Finding a crystal with a given band gap among crystals that contain hafnium

Among 14 crystals that contain hafnium, one with a band gap of 3.3 eV, within 0.2 eV, was to be found. Candidates were calculated one at a time with HSE03 in VASP. Before these calculations, the structures were relaxed with PBEsol.

The candidates are listed below together with their mean atomic mass, known from before.

| candidate | structure | mean atomic mass (u) |
|---|---|---|
| BaSrHf2O6 | P4/mmm | 68 |
| Zr2HfSiO8 | I-42m | 43 |
| HfN | rock salt | 96 |
| BaZrHfPbO6 | Pmmm | 71 |
| HfSiO4 | I4_1/amd | 45 |
| HfTiO4 | P2_1/m | 48 |
| ZrHf5N6 | P-3m1 | 89 |
| HfSnPb2O6 | I4mm | 81 |
| HfTiO4 | C2/m | 48 |
| HfSiO4 | F-43m | 45 |
| HfSi2GeSn2N8 | Pm | 47 |
| Hf3GeO8 | C2 | 61 |
| Hf2SnPb3O9 | P4mm | 83 |
| Zr2HfTiO8 | I-42m | 45 |

Earlier results for crystals that contain hafnium show that those with a higher mean atomic mass mostly have a smaller band gap, and this was used to guide the choice of candidates.

For Zr2HfTiO8, the first candidate, the band gap came out as 4.8 eV. Too high a result was obtained, and the next candidate, Hf3GeO8, was picked for its higher mean atomic mass of 61 u. Its result is 5.8 eV. The rule of thumb did not hold for Hf3GeO8: its result lies further from the target. So more than the mean atomic mass counts, and further candidates were calculated. To bring the result down, Hf2SnPb3O9 was taken next, as its mean atomic mass of 83 u is higher. It gave 3.3 eV. The tolerance is met, so this is the crystal that was being looked for.